Locating a prescribed density among crystals that contain antimony

A search was undertaken among 9 crystals that contain antimony for a density of 3.8 g/cm³, within 0.1 g/cm³. Candidates are treated individually, with RPBE in GPAW.

The mean atomic mass of each candidate is already known and is listed in the following table.

```
candidate   structure  mean atomic mass (u)
Pb2SbBr          P3m1                154.02
Al2SbAs          P3m1                 62.66
AlGa2SbP2        P3m1                 58.36
GaAlSb2         P-4m2                 85.06
AlGa2Sb2N       I-4m2                 70.66
InSb           P4/mmm                118.29
AlSb        rock salt                 74.37
NaSbF4           R-3m                 36.79
AlGa2SbAs2       Imm2                 73.01
```

Earlier results for crystals that contain antimony show that those with a higher mean atomic mass mostly have a higher density, and this guides the choice of candidates.

The first candidate is AlGa2Sb2N, whose density comes out as 5.0 g/cm³. Since the value exceeds the target, the next candidate was chosen with a lower mean atomic mass. This is NaSbF4, at 36.79 u, and the result was 3.9 g/cm³. This crystal meets the requirement, and the search is accordingly closed.